This search looks for the pressure that gives Lu2Ti2O7 (Fd-3m) a mean nearest-neighbour distance of 1.9962 Å, to within 0.0010 Å. Each run is a PET-MAD-S 1.6 calculation in UPET. The possible settings are 0, 2, 4 and 8 GPa. Values between them were not calculated.

The first run, at 2 GPa, gives 2.0014 Å. The last result was too high. In general, pressure usually brings the atoms closer together. This led to 8 GPa as the next setting, with a result of 1.9852 Å. The last two runs define a straight line. It meets the target at about 3.9 GPa. The next run is at 4 GPa, the nearest setting. The result is 1.9957 Å. This is close enough to the target. The search took three runs in all.